The question is which of 10 films with (11-20) faces has an electron affinity of 3.72 eV, within 0.06 eV. The electron affinity is calculated with PBEsol in GPAW, one candidate after the other. The structures used here come from an earlier relaxation with r2SCAN.

Earlier calculations give the band gap of every candidate. The values are listed below.

\begin{tabular}{lrrr}
\hline
candidate & crystal structure & film & band gap (eV) \\
\hline
NaInSe2(11-20) & R-3m & 6.0 Å & 0.85 \\
Ga2AsN(11-20) & P3m1 & 7.1 Å & 0.66 \\
Si5Sn(11-20) & P3m1 & 4.0 Å, H-capped & 2.08 \\
AlSb(11-20) & wurtzite & 4.4 Å & 1.52 \\
Sc2BiP(11-20) & P6\_3/mmc & 3.8 Å & 0.60 \\
NaYS2(11-20) & R-3m & 7.9 Å & 2.36 \\
InAlN2(11-20) & P3m1 & 8.3 Å & 0.82 \\
Zn2BeSe2S(11-20) & P3m1 & 9.5 Å & 2.36 \\
GePb2C(11-20) & R3m & 4.0 Å & 0.47 \\
Hg2TeS(11-20) & R3m & 6.6 Å & 0.81 \\
\hline
\end{tabular}

In earlier results for films with (11-20) faces, the band gap and the electron affinity mostly move in opposite directions. A larger band gap points to a smaller electron affinity. This guides the search.

First we calculate Sc2BiP(11-20). The electron affinity is 4.77 eV. The result is above the target. Next is AlSb(11-20), whose band gap is larger, at 1.52 eV. It gives 3.85 eV. Too high. We pick a candidate with a larger band gap, NaYS2(11-20) (2.36 eV). The result is 2.67 eV. The result is below the target. Next is Si5Sn(11-20), whose band gap is smaller, at 2.08 eV. It gives 2.90 eV. After four runs, the search stopped without a hit. The expected range for the band gap is 1.52 eV to 2.08 eV. This follows from the results and the rule used to pick candidates. No untried candidate is inside this range. The best result was 3.85 eV, for AlSb(11-20).